For SbSeI (Pnma), I searched for the share of Se replaced by S that gives a density of 5.80 g/cm³ within 0.03 g/cm³, using PBE+D3(BJ) in GPAW. Only 0, 25, 50, 75 and 100 % can be run, and nothing in between.

The initial calculation at 100 % gives 5.40 g/cm³. Result of the first run is too low, and it was taken at the outermost setting. The search therefore continues on the only side left, with 75 %, giving 5.53 g/cm³. The last two runs, joined by a straight line, reach the target at roughly 23 %. At 25 %, the nearest possible setting, the result is 5.78 g/cm³. That is within the tolerance of the target, so the search stops here after three runs.